## Locating the thickness of a film with (11-20) faces at which InAlN2 (P3m1) attains a target surface energy

The aim is to find the thickness of a film with (11-20) faces at which the surface energy of InAlN2 (P3m1) reaches 1.32 J/m², within 0.01 J/m². This is determined by a series of PBE calculations in Quantum ESPRESSO. Calculations are available only at the following settings: 5, 6.7, 8.3 and 10 Å.

The first run, at 5 Å, gives 1.46 J/m².

The first run lay at the limit of the available settings, and its value is too high. Of the settings left, 6.7 Å is taken next. The result is 1.32 J/m². This is within the tolerance around the target, and no further runs are needed. The search required two runs in total.